Target: a volume per atom of 15.74 Å³, within 0.20 Å³. Candidates: 12 crystals that contain tantalum. Method: PBEsol in VASP 6.6.1, one candidate at a time.

For all candidates, the mean atomic mass is known in advance:

```
candidate   structure  mean atomic mass (u)
HfTiTaVSi8         Cm                  56.9
TaAl3Ni2       P4/mmm                  63.2
TaAl6W          P-6m2                  65.8
Ta4W4SiCN4       C222                 111.1
Zr2Ta3CrN6       P3m1                  71.8
Ta2Nb2CN2       I-4m2                  84.0
Ba2YTaO6        Fm-3m                  64.1
Ta2NbVO8           Pm                  52.8
LaY5Ta2O14       C2/m                  53.2
TaInSi2O8       I-4m2                  40.0
ZrTaPt2Te8       P2/m                 140.3
TaV3N4           Pmm2                  48.7
```

In earlier results for crystals that contain tantalum, the mean atomic mass and the volume per atom mostly rise together. A higher mean atomic mass points to a larger volume per atom. This guides the search. The search begins with Ta2NbVO8, which gives 11.33 Å³. Too low. We pick a candidate with a higher mean atomic mass, Ta2Nb2CN2 (84.0 u). The result is 11.83 Å³. The result is below the target. Next is Ta4W4SiCN4, whose mean atomic mass is higher, at 111.1 u. It gives 12.35 Å³. This falls short. The next candidate, ZrTaPt2Te8, has a higher mean atomic mass of 140.3 u. Its result is 26.72 Å³. The search ends without a match. Based on the results so far and the search rule, the wanted crystal should have a mean atomic mass between 111.1 u and 140.3 u. No untried candidate has a mean atomic mass in that range. The closest result was for Ta4W4SiCN4, with 12.35 Å³.